Which of 13 crystals that contain titanium has an effective electron mass of 1.2 mₑ, within 0.1 mₑ? The effective electron mass was calculated for one candidate at a time with LDA in CP2K.

The table below gives, for each candidate, the band gap obtained in earlier calculations.

```
candidate,structure,band gap (eV)
Ti2InAgO6,I-42m,0.955
Zr2TiSi3O12,P2,4.181
ZrTiGe2O6,I4mm,1.410
ZrTiPb2O6,R3m,2.522
TiNiGe,half-Heusler,0.720
TiSnPb2O6,I4mm,2.325
MgTiO3,C2/m,3.583
ZrTiSn2O6,P4mm,0.933
MgTiO3,Cm,2.575
Zr2TiPb3O9,Cmmm,2.390
TiNiSi,half-Heusler,0.831
TiGe2O6,C222,4.260
ZrTiGe2O6,P4/mmm,1.044
```

Earlier results for crystals that contain titanium show that those with a larger band gap mostly have a larger effective electron mass. This tendency guides the choice of the next candidate. A first calculation on ZrTiGe2O6 (P4/mmm) yields 0.2 mₑ. As the result falls short of the target, the search moves to a larger band gap. The next candidate, MgTiO3 (Cm) (2.575 eV), yields 3.0 mₑ. Linear estimate from the last two points: target at a band gap of about 1.591 eV. Closest remaining candidate: ZrTiGe2O6 (I4mm), at 1.410 eV. Result: 0.4 mₑ. The next candidate is ZrTiPb2O6, selected for its larger band gap of 2.522 eV, since the previous value was too low. Its result is 1.2 mₑ. This is the crystal that was looked for, and the search concludes after four runs.